## A target longitudinal speed of sound among crystals with the wurtzite structure

The aim is a crystal with a longitudinal speed of sound of 5.34 km/s, within 0.10 km/s, chosen from 10 crystals with the wurtzite structure. Candidates are calculated one by one with HSE06 in VASP.

For each candidate the mean nearest-neighbour distance is already available from earlier calculations. I list them here.

\begin{tabular}{lr}
\hline
candidate & mean nearest-neighbour distance (Å) \\
\hline
CdSe & 2.66 \\
MgS & 2.45 \\
MgTe & 2.80 \\
CdS & 2.55 \\
ZnS & 2.35 \\
ZnO & 1.98 \\
GaP & 2.36 \\
GaN & 1.95 \\
AlN & 1.89 \\
InP & 2.55 \\
\hline
\end{tabular}

For crystals with the wurtzite structure, I know from earlier results that the longitudinal speed of sound mostly falls as the mean nearest-neighbour distance rises. Where I need a lower longitudinal speed of sound, I pick a candidate whose mean nearest-neighbour distance is larger.

The first candidate is GaN. It gives 7.58 km/s. The result is too high. The next candidate should have a larger mean nearest-neighbour distance, so I take ZnS, with 2.35 Å, and obtain 5.40 km/s. The result lies within the tolerance of the target, which makes this the crystal I wanted.